A target volume per atom of 12.92 Å³, with a tolerance of 0.03 Å³, is set for Ti3Co3SiGe2 (P-6). The required biaxial strain in the (0001) plane is located by calculations with PBEsol in VASP. Runs are restricted to -2, -1, 0, +1 and +2 %.

The initial calculation is performed at 0 % and yields 13.05 Å³. The value obtained so far is too high. Since stretching a crystal usually gives it more volume, -1 % was run next, and 12.92 Å³ was obtained. The tolerance is met, and the search is concluded after two runs.